Among 11 crystals that contain silicon, one with a minimum direct gap of 1.112 eV, within 0.100 eV, was searched for by calculating candidates one by one with PBE in SIESTA 5.4.2. Each structure had been relaxed with r2SCAN before the present calculations. The mean atomic mass of each candidate is already known and listed below.

| candidate | mean atomic mass (u) |
|---|---|
| La2Ag2Si3O10 (I4/mmm) | 43 |
| SiGeSn4N8 (Pm) | 49 |
| SiGe11 (Cm) | 69 |
| MgZnSi2O6 (C2/c) | 24 |
| TaAlSiGeO8 (I-4m2) | 36 |
| HfSi2SnO8 (Imm2) | 40 |
| SiC (P6_3mc) | 20 |
| Mg2SiSnO6 (R3) | 29 |
| Si3N4 (Fd-3m) | 20 |
| Rb2SiI5Br (I4mm) | 101 |
| Si2GeC5 (Cm) | 24 |

Earlier results for crystals that contain silicon show that those with a higher mean atomic mass mostly have a smaller minimum direct gap, and this trend guided the choice of candidates.

Starting with SiC, we obtain a minimum direct gap of 3.362 eV. Being too high, the value calls for a higher mean atomic mass. For SiGeSn4N8, with 49 u, the result is 0.938 eV. Following the linear estimate of about 47 u for the mean atomic mass, the next candidate was La2Ag2Si3O10 (43 u), which yields 1.541 eV. With the results in hand and the search rule applied, the wanted crystal is expected to have a mean atomic mass between 43 u and 49 u. Among the candidates not yet tried, none lies in that range, and the search therefore ends here. The closest value was found for SiGeSn4N8, namely 0.938 eV.